Selection of a crystal with a specified band gap from crystals that contain hydrogen

The search concerned 14 crystals that contain hydrogen. A band gap of 4.153 eV, with a tolerance of 0.200 eV, was to be found, and the candidates were calculated one at a time at the LAK level with VASP. All structures had been relaxed previously, using PBE.

The mean atomic mass was available for every candidate in advance and is tabulated below.

| candidate | mean atomic mass (u) |
|---|---|
| LiHF2 (R-3m) | 11.5 |
| K2PtH6 (Fm-3m) | 31.0 |
| Li4H3IO3 (P2_1/m) | 18.7 |
| Fe2PbAs2H2O10 (C2/m) | 37.1 |
| KInBP2HO9 (P-1) | 24.8 |
| CeH3O3 (P6_3/m) | 27.3 |
| Co2PbAs2H2O10 (C2/m) | 37.5 |
| YH3O3 (P6_3/m) | 20.0 |
| AlH3S3 (P2_12_12_1) | 18.0 |
| ZrHfV2H8 (R-3m) | 31.6 |
| Ba2Hf2H3N3 (P-4m2) | 67.7 |
| Li4H3ClO3 (P2_1/m) | 10.4 |
| Li4H3BrO3 (P2_1/m) | 14.4 |
| ZrVH4 (R-3m) | 24.4 |

Since, for crystals that contain hydrogen, a higher mean atomic mass has mostly been accompanied by a smaller band gap in earlier results, candidates are chosen with this in view.

For ZrHfV2H8, calculated first, the result was 0.000 eV. A result below the target was obtained, so Li4H3ClO3 was selected, having a lower mean atomic mass of 10.4 u. The calculation gave 5.110 eV. Drawing a straight line through the previous two results pointed to a mean atomic mass of about 14.4 u. Among those left, Li4H3BrO3 (14.4 u) was closest. Its result was 5.009 eV. Since the last result was too high, a candidate with a higher mean atomic mass was taken. For YH3O3 (20.0 u), 4.292 eV was obtained. This crystal is therefore the one that was sought, and the search is ended.